The search covers 11 crystals that contain lutetium. Sought: a band gap of 6.32 eV within 0.20 eV, calculated with PBE0@PBE in GPAW, one candidate per run. Geometries come from an earlier relaxation with PBEsol. Each candidate's mean atomic mass is already available:

<table>
<tr><th>candidate</th><th>mean atomic mass (u)</th></tr>
<tr><td>K2LuAgI6 (Fm-3m)</td><td>112.2</td></tr>
<tr><td>LuTaO4 (Pc)</td><td>70.0</td></tr>
<tr><td>LuAlO3 (I4/mcm)</td><td>50.0</td></tr>
<tr><td>Na2LuAgI6 (Fm-3m)</td><td>109.0</td></tr>
<tr><td>RbLuAsI (R3m)</td><td>115.6</td></tr>
<tr><td>LuBO3 (R-3c)</td><td>46.8</td></tr>
<tr><td>LuYO3 (P6_3/mmc)</td><td>62.4</td></tr>
<tr><td>LuTaO4 (P2/c)</td><td>70.0</td></tr>
<tr><td>LiLuO2 (R-3m)</td><td>53.5</td></tr>
<tr><td>Cs3LuBr3Cl3 (R3m)</td><td>92.0</td></tr>
<tr><td>LuAlN2 (P4/mmm)</td><td>57.5</td></tr>
</table>

The choice of candidate relies on earlier results for crystals that contain lutetium, in which a higher mean atomic mass mostly came with a smaller band gap.

1. Starting with RbLuAsI, the band gap comes out as 3.41 eV.
2. Since the value is below the target, LuTaO4 (Pc) follows, with its lower mean atomic mass of 70.0 u. It gives 6.32 eV.

This crystal is the one sought. Search complete.